# Choosing among crystals that contain aluminium by formation energy

We search 9 crystals that contain aluminium for a formation energy of -0.71 eV/atom, with a tolerance of 0.02 eV/atom, calculating one candidate at a time with r2SCAN in the unnamed code.

The table below lists the volume per atom of every candidate, taken from earlier calculations.

| candidate | volume per atom (Å³) |
|---|---|
| AlAs (zinc blende) | 22.9 |
| Al2CdBi2 (Cmmm) | 26.9 |
| Al4Ga3P7 (R3m) | 20.4 |
| Ti6AlGaC2 (P4/mmm) | 14.4 |
| ZrAl (Cmcm) | 19.6 |
| AlGaBiP (P3m1) | 25.7 |
| Y2AlSi2 (Immm) | 20.4 |
| Al2NiCu5 (Pn-3m) | 11.9 |
| Al2GaInCu4O8 (C2/m) | 11.1 |

To guide the choice, we rely on earlier results for crystals that contain aluminium: where the volume per atom is larger, the formation energy is mostly higher as well.

The search begins with ZrAl, for which the result is -0.53 eV/atom. This is too high, so the next candidate should have a smaller volume per atom: Ti6AlGaC2, with 14.4 Å³. It gives -0.72 eV/atom. The result for Ti6AlGaC2, -0.72 eV/atom, is close enough to -0.71 eV/atom, and the search ends after two runs.